**A search over crystals of space group I4/mmm that contain silver for a set density of states near the Fermi level**

This example searches among 8 crystals of space group I4/mmm that contain silver. The goal is a density of states near the Fermi level of 0.622 states/eV per atom, within 0.010 states/eV per atom. Each run calculates one candidate with WC in FLEUR. Before these calculations, the structures had been relaxed with PBE. The table lists the known mean atomic mass of each candidate.

```json
[
  {"candidate": "MnNi4Ag3", "mean atomic mass (u)": 77},
  {"candidate": "Ti2Ag", "mean atomic mass (u)": 68},
  {"candidate": "LuAg2", "mean atomic mass (u)": 130},
  {"candidate": "Ag4AsI", "mean atomic mass (u)": 106},
  {"candidate": "Zr2Ag", "mean atomic mass (u)": 97},
  {"candidate": "LiTlAg2", "mean atomic mass (u)": 107},
  {"candidate": "TaAl2Ag", "mean atomic mass (u)": 86},
  {"candidate": "In2Ag", "mean atomic mass (u)": 113}
]
```

To choose, we look at earlier results for crystals of space group I4/mmm that contain silver. There, a lower density of states near the Fermi level mostly goes with a higher mean atomic mass.

The first candidate is In2Ag. Its density of states near the Fermi level comes out as 0.435 states/eV per atom.

The value is below the target. The next candidate should have a lower mean atomic mass. We take Zr2Ag, whose mean atomic mass is 97 u. The result is 0.625 states/eV per atom.

The search ends here, since this crystal is the one we looked for.